My question here is which of 11 crystals that contain mercury reaches a formation energy of −0.2446 eV/atom, with a tolerance of 0.0300 eV/atom. I answered it by calculating candidates one after another with PBEsol in VASP.

I list here the mean atomic mass of the candidates, a quantity already available for all of them.

| candidate | structure | mean atomic mass (u) |
|---|---|---|
| MgZn2HgSe2S2 | Ima2 | 72 |
| Hg3Te2Se | C222_1 | 156 |
| Mg8Hg4Te7Se4S | P3m1 | 93 |
| Rb2HgWF6 | Fm-3m | 67 |
| NaHg2 | cubic Laves | 141 |
| AlAuHgO4 | R3m | 70 |
| Hg4TeSeS2 | Pmm2 | 134 |
| Cd2HgSeS2 | I-4m2 | 95 |
| CdHg2Te2Se | P3m1 | 141 |
| Mg3HgTe3S | Pmm2 | 86 |
| Zn2Hg4Te3Se2S | Pm | 125 |

Among crystals that contain mercury, a higher mean atomic mass has mostly gone together with a higher formation energy in earlier results, and I let this guide my choice.

I began with NaHg2, for which the formation energy comes out as −0.1851 eV/atom. The result is above the target. Moving to a lower mean atomic mass, I took Zn2Hg4Te3Se2S, at 125 u, which gives −0.2574 eV/atom. That matches the target of −0.2446 eV/atom, and the search among the crystals is complete.